Finding the strain along [010] under uniaxial stress that gives Ge3SnO8 (Cmmm) a target band gap

Goal: a band gap of 1.15 eV (tolerance 0.01 eV) for Ge3SnO8 (Cmmm), by adjusting the strain along [010] under uniaxial stress. Method: revPBE+D3(BJ) in CP2K. Before these calculations, I relaxed all structures with PBEsol. Calculations can be carried out at -2.4, -1.2, 0, +1.2 and +2.4 % and at no other setting.

The first run, at 0 %, gave 1.05 eV.

The value is below the target. To find the direction, I tried -1.2 %, which gave 1.10 eV.

The linear estimate from the two latest runs is -2.4 %. Taking the nearest setting, -2.4 %, I obtained 1.16 eV.

The result lies within the tolerance of the target, so no further runs are needed.